# Finding the share of O replaced by Se that gives GeSnO4 (single layer) a chosen lattice parameter b

This example asks at which share of O replaced by Se the lattice parameter b of GeSnO4 (single layer) equals 6.504 Å, to within 0.060 Å. We answer it by calculations in UPET with PET-MAD-S 1.6. Calculations are available only at the following settings: 0, 25, 62.5 and 87.5 %.

The first run, at 62.5 %, gives 5.913 Å. This lies below the target. To learn which way the value moves, we add a run at 87.5 %, and it gives 6.526 Å. The search therefore ends after two runs, since the result is within the tolerance. For exactly 6.504 Å, interpolation between the runs gives about 86.6 %.